### Matching a desired band gap within crystals that contain selenium

Which of 13 crystals that contain selenium has a band gap of 2.89 eV, within 0.09 eV? Candidates are calculated one at a time with PBE0 in VASP. The structures were not relaxed with the method used here but with PBE.

For all candidates, the mean atomic mass is known in advance, as listed below.

```
candidate    structure  mean atomic mass (u)
HfSeS              R3m                 96.51
Cd2SeS              Cm                 83.96
Hg3SeS2           P3m1                124.14
CsCrP2Se7           C2                 72.70
Cd2PbSe2S        I-4m2                103.67
Hg4TeSe3         P-43m                145.86
Cd7Te4Se2S          Cm                106.23
ZrHfSe4           Pmmn                 97.60
Al4Te2SeS           Pm                 59.27
LiGaSeS           P3m1                 46.92
Mg2SeS            P3m1                 39.91
Cs3K3ZnSe4      P6_3mc                 81.57
Zn3GeTeSe2S         Pm                 73.30
```

We rely on a trend found in earlier results for crystals that contain selenium. A higher mean atomic mass there mostly comes with a smaller band gap. This trend informs which candidate to try.

1. The first candidate is Mg2SeS, with a band gap of 4.43 eV.
2. The value lies above the target. The next choice is Cd2SeS, with a higher mean atomic mass of 83.96 u. It gives 2.37 eV.
3. A straight line through the last two results puts the target at a mean atomic mass of about 72.84 u. Of the remaining candidates, CsCrP2Se7 comes nearest, with 72.70 u. It gives 2.86 eV.

The result agrees with the target of 2.89 eV within the tolerance. This crystal is the one looked for.